To find where the volume per atom of AlGaCdS4 (P2) comes to 23.679 Å³, within 0.010 Å³, we vary the strain along [100] under uniaxial stress and calculate each setting with SevenNet-0 in SevenNet 0.13.0. Only the settings -1, 0, +1 and +2 % are available for calculation.

A first calculation at 0 % yields 23.512 Å³. The value so far is too low. Since stretching a crystal usually gives it more volume, the next run moves to +1 %, which gives 23.596 Å³. Fitting a straight line to the last two runs, we expect the target at about +2.0 %. The run at +2 %, the nearest setting, returns 23.683 Å³. That meets the target of 23.679 Å³ within the tolerance, so no further runs are needed.